# Biaxial strain in the (10-10) plane as a control on the strain normal to the plane of SiC (P6_3mc)

The task was to find the biaxial strain in the (10-10) plane that brought the strain normal to the plane of SiC (P6_3mc) to 0.19 %, within 0.04 %. Calculations were done with PET-MAD-S 1.6 in UPET 0.3.1. The search was limited to the settings for which runs were possible, namely -1, -0.5, +0.5 and +1 %.

Starting at -1 %, we obtained 0.36 %. The value was too high. Since a crystal that is stretched in a plane usually gets thinner across it, the next run used +0.5 %, which gave -0.18 %. A linear estimate from the last two runs put the target near -0.53 %, so we ran at -0.5 %, the closest setting available. It gave 0.18 %. This met the target of 0.19 % within the tolerance after three runs in total.